Using MACE-MPA-0+D3(BJ) in MACE, we look for the pressure that brings the lattice parameter a of ZnCdSn2O4 (Imm2) to 5.5125 Å, allowing a tolerance of 0.0030 Å. No settings other than 0, 1.5, 3 and 6 GPa were considered in the runs.

The first run, at 3 GPa, gives 5.4975 Å.
The current value is too low, and the physics offers a clear guide here: pressure usually shortens the lattice parameters. Following this, the search turns to 1.5 GPa, where the value is 5.5132 Å.
That result is close enough to the target, so no further runs are needed. In total the search took two runs.